At which pressure does the Fermi velocity of Si (Pm-3m) reach 13.16 ×10⁵ m/s, within 0.01 ×10⁵ m/s? Calculations with PW91 in Elk answer this. Crystal structures come from a prior relaxation with PBE. Calculations can be run at 0, 2.5, 5 and 10 GPa and at no other settings.

A first run at 0 GPa yields 13.03 ×10⁵ m/s. The value from the first run, made at an end of the range, is too low. The settings left all lie on one side. The next run uses 5 GPa and yields 13.16 ×10⁵ m/s. The result lies within the tolerance of the target, and the search stops after two runs.